The search covers 14 films with (001) faces that contain oxygen, with the aim of finding a minimum direct gap of 0.50 eV (tolerance 0.09 eV). Candidates were calculated one after another with HSE06 in the unnamed plane-wave code.

The table below lists the mean nearest-neighbour distance of each candidate as known from earlier calculations.

| candidate | crystal structure | film | mean nearest-neighbour distance (Å) |
|---|---|---|---|
| LaBiO4(001) | C2/c | 4.1 Å | 2.1279 |
| Bi2SO2(001) | Pnnm | 7.6 Å | 2.2523 |
| Ag2SeO4(001) | Fddd | 12.5 Å | 1.8507 |
| Ag2SO3(001) | P2_1/c | 14.1 Å | 1.7737 |
| SiO2(001) | rutile | 9.4 Å | 1.7077 |
| Sr3SiO(001) | Pnma | 7.0 Å | 2.5911 |
| TaGaO4(001) | P2/c | 12.4 Å | 1.9008 |
| ZnGeO3(001) | Pnma | 10.0 Å | 1.8941 |
| GaBiO3(001) | Pcca | 5.0 Å | 2.0277 |
| ZnMoO4(001) | P2/c | 7.3 Å | 1.7980 |
| ScVO4(001) | I4_1/a | 5.3 Å | 1.7591 |
| BaMoO4(001) | I4_1/a | 12.6 Å | 1.9215 |
| NbGaO4(001) | P2/c | 7.4 Å | 1.8788 |
| Li2O(001) | Pnma | 11.7 Å | 1.8923 |

For films with (001) faces that contain oxygen, earlier results indicate that the minimum direct gap tends to be smaller when the mean nearest-neighbour distance is larger. This was used to select the next candidate.

1. Starting with BaMoO4(001), the minimum direct gap comes out as 5.61 eV.
2. This is above the target, so a crystal with a larger mean nearest-neighbour distance was chosen next: Sr3SiO(001), whose mean nearest-neighbour distance is 2.5911 Å. It gives 0.50 eV.

This crystal meets the criterion, and the search stops here.